Target: a volume per atom of 28.806 Å³ for Cs2Zn3SeN2 (P6/mmm), within 0.200 Å³. Setting varied: pressure. Method: PBE in GPAW. The data set covers 0, 1.5, 3 and 4.5 GPa and no other settings.

The search begins at 3 GPa, with a result of 27.378 Å³.

So far the result is too low. We know that pressure lowers the volume per atom. This points to 0 GPa, which gives 30.869 Å³.

A linear estimate places the target at about 1.8 GPa. So the next run is at 1.5 GPa, which gives 28.721 Å³.

The result is within the tolerance, so no further run is needed.